Among 13 crystals that contain arsenic, one with a longitudinal speed of sound of 3.913 km/s, within 0.090 km/s, was sought by calculating candidates in sequence with MACE and MACE-MPA-0. Below, each candidate is listed with its mean atomic mass, which is already known.

<table>
<tr><th>candidate</th><th>structure</th><th>mean atomic mass (u)</th></tr>
<tr><td>AlAs</td><td>Pa-3</td><td>51.0</td></tr>
<tr><td>AlSb3As2P2</td><td>Pm</td><td>75.5</td></tr>
<tr><td>Ca3BiAs2P</td><td>P-6m2</td><td>72.9</td></tr>
<tr><td>GaIn5As5P</td><td>P3m1</td><td>87.5</td></tr>
<tr><td>Al8In2Sb2As3P5</td><td>Cm</td><td>53.4</td></tr>
<tr><td>Nb6SiAs</td><td>Pm-3</td><td>82.6</td></tr>
<tr><td>Al5B2As5P2</td><td>R3m</td><td>42.4</td></tr>
<tr><td>Al3As2P</td><td>P3m1</td><td>43.6</td></tr>
<tr><td>In6As3P2N</td><td>P3m1</td><td>82.5</td></tr>
<tr><td>Al2Ga4Sb2AsP3</td><td>Cm</td><td>62.0</td></tr>
<tr><td>Al2Ga2Sb3As</td><td>Pm</td><td>79.2</td></tr>
<tr><td>MgCdSi2As2P2</td><td>C2</td><td>50.6</td></tr>
<tr><td>AlIn4As3P2</td><td>R3m</td><td>77.3</td></tr>
</table>

Earlier results for crystals that contain arsenic show that those with a higher mean atomic mass mostly have a lower longitudinal speed of sound, and I used this to guide the choice.

I began with AlAs, which gave 5.289 km/s. With the result too high, a higher mean atomic mass was called for, and Ca3BiAs2P (72.9 u) came next, giving 3.875 km/s. With this result inside the tolerance, this crystal is the one sought, found after two runs.